**Finding the shear strain between [001] and [100] that gives Ti2SiGe (Pmmm) a desired Fermi velocity**

Calculations with LDA in CP2K 2026.2 are used to determine the shear strain between [001] and [100] at which Ti2SiGe (Pmmm) reaches a Fermi velocity of 3.821 ×10⁵ m/s, allowing a deviation of 0.004 ×10⁵ m/s. Calculations are available only at 0, +1.5, +3 and +4.5 %, so the answer can be given only in terms of these settings.

The first run, at 0 %, gives 3.832 ×10⁵ m/s. With the first run at one end of the range producing a value that was too high, only settings lying on one side were left to examine. Of these, +3 % came next, and the result was 3.765 ×10⁵ m/s. The results at 0 % and +3 % bracket the target, and the next run accordingly uses +1.5 %, which lies between them. It yields 3.812 ×10⁵ m/s. Since the target of 3.821 ×10⁵ m/s falls between the results at 0 % and +1.5 %, two adjacent settings, and neither is within the tolerance, the search concludes without a match. The nearer of the two is +1.5 %, which gave 3.812 ×10⁵ m/s, and a linear interpolation suggests that the target would be reached near +0.8 %.